We are looking among 12 crystals of space group R3m that contain oxygen for one with a formation energy of −0.549 eV/atom, to within 0.080 eV/atom. Each candidate is calculated separately with PBE+D3(BJ) in GPAW 26.7.0. We have the mean atomic mass for all candidates in hand. Here it is.

```
candidate   mean atomic mass (u)
TaVWMoO11                  45.84
CeZrS2O2                   54.58
TaNbMo2O11                 42.78
Ta2WMoO11                  54.51
TaVMo2O11                  39.99
Bi2TeSeO                  128.11
Sc2TeSeO                   62.50
LaAlO3                     42.78
YAlO3                      32.78
WO2                        71.95
Sb2TeSeO                   93.22
Y2TeSeO                    80.08
```

Among crystals of space group R3m that contain oxygen, a higher mean atomic mass mostly goes with a higher formation energy, according to earlier results. This tells us where to look first. Our first calculation is for WO2: −1.913 eV/atom. To bring the value up we choose a higher mean atomic mass: Bi2TeSeO has 128.11 u and gives −0.495 eV/atom. That meets the target of −0.549 eV/atom within the tolerance, and the search stops here.